The question here is which pressure gives BaZrCl2O2 (P4mm) a band gap of 1.890 eV, within 0.020 eV. We calculate the band gap with LDA, using PySCF 2.15.1. For the geometry, we rely on a prior relaxation with PBEsol. For this question, the available settings are 0, 4, 8 and 16 GPa, and we cannot compute any values in between.

The first run, at 0 GPa, gives 1.686 eV. I start at one end of the range, and the result falls short. This leaves settings on one side only. With 4 GPa, the value becomes 1.782 eV. The last two runs suggest, by a straight line, that the target lies at about 8.5 GPa. We therefore run at 8 GPa, the closest available choice, and get 1.901 eV. Since the value is within the tolerance, the search ends.

To keep track of the steps, the table below sets out every run in the order in which it happens.

| pressure (GPa) | band gap (eV) |
|---|---|
| 0 | 1.686 |
| 4 | 1.782 |
| 8 | 1.901 |